Films that contain magnesium screened for electron affinity

The task is to find which of 8 films that contain magnesium has an electron affinity of 3.645 eV, within 0.060 eV. The electron affinity is calculated for one candidate at a time with PBE+D3 in VASP. Geometry relaxation had been carried out with PBE and was not repeated here. Values of band gap for each candidate, from earlier calculations, are listed below.

| candidate | crystal structure | film | band gap (eV) |
|---|---|---|---|
| MgCdTe2(11-20) | R3m | 7.0 Å | 1.8 |
| Mg2ZnCdO4(010) | Amm2 | 12.0 Å | 1.0 |
| MgZnO2(110) | P4/mmm | 8.6 Å | 1.2 |
| CaMgS2(10-10) | R-3m | 4.5 Å | 2.3 |
| Mg2SnO4(100) | Pbam | 10.4 Å | 1.7 |
| MgCdSe2(11-20) | P3m1 | 6.5 Å | 2.2 |
| MgGeN2(11-20) | P3m1 | 4.9 Å | 0.8 |
| MgSiO3(0001) | R-3 | 9.2 Å | 4.0 |

Earlier results show that electron affinities of films that contain magnesium mostly fall as their band gaps rise. The choice of candidates follows this.

Starting with MgSiO3(0001), the result is 1.103 eV. Too low. Moving to a smaller band gap, the next run is MgCdTe2(11-20) (band gap 1.8 eV), with a result of 3.645 eV. This crystal is the one sought, and the search ends.